The question considered here is which of 11 sheets that contain selenium has a minimum direct gap of 0.8 eV, within 0.1 eV. The minimum direct gap is calculated for one candidate at a time with r2SCAN+D3(BJ) in GPAW 26.7.0. Previous calculations have established the mean nearest-neighbour distance of all candidates. The values are collected in the table that follows.

| candidate | form | mean nearest-neighbour distance (Å) |
|---|---|---|
| HgSnSe2 | single layer | 2.677 |
| MoTeSe | single layer | 2.597 |
| Al2SeS | parallel, Se over S | 2.377 |
| In2SeS | parallel, S over Se | 2.581 |
| GeAsSe | 3 layers | 2.391 |
| HfSe2 | single layer | 2.670 |
| MoSeS | 4 layers | 2.445 |
| Hf3SeS5 | 3 layers | 2.554 |
| Bi2Se3 | 2 layers | 2.894 |
| HfTeSe | single layer | 2.741 |
| WMoSe4 | single layer | 2.526 |

Earlier results for sheets that contain selenium show that those with a larger mean nearest-neighbour distance mostly have a smaller minimum direct gap. This guides the choice of candidates.

The search begins with Hf3SeS5. Its minimum direct gap is calculated to be 1.9 eV. A larger mean nearest-neighbour distance is called for, as the last value was too high. For HfTeSe, with a mean nearest-neighbour distance of 2.741 Å, the calculation gives 1.0 eV. This is too high, so a crystal with a larger mean nearest-neighbour distance is taken next: Bi2Se3, whose mean nearest-neighbour distance is 2.894 Å. It gives 0.8 eV. This value agrees with the target of 0.8 eV within the tolerance, so this crystal is the one sought.